## Finding the strain along [1-100] under uniaxial stress that gives Ru4Si3Ge (R3) the wanted transverse strain

This memo describes a search for the strain along [1-100] under uniaxial stress at which Ru4Si3Ge (R3) has a transverse strain of 0.7 %, within 0.1 %. Each run is a calculation with PBEsol in the unnamed code. Calculations can be run only at the following settings: -2.4, -1.2, +1.2 and +2.4 %.

Starting at +2.4 %, the calculation gives -0.7 %. With the result too low, the choice of the next setting follows from the fact that a crystal that is stretched in one direction usually shrinks across it. Running +1.2 % gives -0.3 %. The value approached the target without reaching it, so the next run moves on to -1.2 %. It gives 0.4 %. Drawing a straight line through the last two results gives about -2.2 % for the target. The closest setting that can be run is -2.4 %. It gives 0.7 %. This is within the tolerance, so the search ends here after four runs.

The table below lists every run described above, in the order in which they were carried out.

\begin{tabular}{lr}
\hline
strain (\%) & transverse strain (\%) \\
\hline
2.4 & -0.7 \\
1.2 & -0.3 \\
-1.2 & 0.4 \\
-2.4 & 0.7 \\
\hline
\end{tabular}